Which of 14 crystals that contain tin has a band gap of 2.158 eV, within 0.100 eV? To answer this, the band gap was calculated one candidate at a time using PBE in VASP. The geometries were not relaxed as part of these calculations, but had been relaxed beforehand with PBEsol.

The table below lists the known mean atomic mass of all the candidates.

| candidate | mean atomic mass (u) |
|---|---|
| Ge2Sn3C (Imm2) | 86 |
| Ba2TiSnO6 (P4/mmm) | 54 |
| Nb2GeSn (P-6m2) | 94 |
| Li2MnSnS4 (I-42m) | 39 |
| Ca2Hf4ZnSnO12 (Immm) | 59 |
| Mn2GaCo4Sn (R-3m) | 67 |
| AgSnB (P6_3/mmc) | 79 |
| Ba3SrZr2Sn2O12 (I4mm) | 56 |
| SnPb2TeSe2 (Imm2) | 136 |
| SnC (P3m1) | 65 |
| La2AuPt3Si2Sn2 (C2) | 135 |
| ZrHf2SnO8 (Pmm2) | 58 |
| Ge3SnS4 (Cm) | 58 |
| Si4GeSnO12 (C2) | 28 |

For crystals that contain tin, earlier results indicate that a higher mean atomic mass usually goes together with a smaller band gap. This helped in deciding which candidate to try.

1. The first calculation was done for Nb2GeSn, and the result is 0.000 eV.
2. Since the result is too low, I chose a crystal with a lower mean atomic mass next, namely Li2MnSnS4 (39 u), and it gives 0.737 eV.
3. The result is too low, which points to a lower mean atomic mass. The next candidate is therefore Si4GeSnO12, with a mean atomic mass of 28 u, and it gives 3.751 eV.

Because none of the untried candidates has a mean atomic mass between 28 u and 39 u, which is where the results and the search rule place the wanted crystal, we stopped after three runs. The closest value belonged to Li2MnSnS4, namely 0.737 eV.